# Screening of crystals of space group Pm for a specified lattice parameter b

The aim was to find, among 13 crystals of space group Pm, a crystal whose lattice parameter b equals 3.69 Å to within 0.05 Å. Each candidate was calculated in turn using PET-MAD-S 1.6+D3(BJ) in UPET 0.3.1. Below, the candidates are listed together with their previously known mean atomic mass.

```
candidate    mean atomic mass (u)
YSc4AlN6                       32
Al5GaSb3As3                    66
AlInB6P4N4                     24
In3SbAsP                       95
HfSi3Ge2N8                     37
Cd3HgSeS3                      89
Mo4TeSeS6                      65
In4Te2SeS                     103
Si8GeSnC10                     27
Al3InN4                        31
Mg3ZnSeS3                      39
W4SeS7                         87
Al10SbAsP8                     36
```

The selection relied on a trend seen in earlier results for crystals of space group Pm, in which a higher mean atomic mass usually accompanies a larger lattice parameter b.

For the first candidate, Cd3HgSeS3, the calculation gave 4.20 Å. The result lies above the target. The next candidate, Al5GaSb3As3, has a lower mean atomic mass (66 u) and gave 4.15 Å. Since the value was too high, Mg3ZnSeS3 was calculated next, its mean atomic mass of 39 u being lower. The result was 4.00 Å. To lower the value, a candidate with a lower mean atomic mass was selected. AlInB6P4N4, with 24 u, gave 3.02 Å. With the result below the target, the search moved to HfSi3Ge2N8, whose mean atomic mass is higher at 37 u, and obtained 3.03 Å. The search was therefore concluded without a match. The results, taken together with the guiding rule, place the mean atomic mass of the sought crystal between 37 u and 39 u, whereas no remaining candidate lies in that interval. Of the crystals examined, Mg3ZnSeS3 came nearest, with 4.00 Å.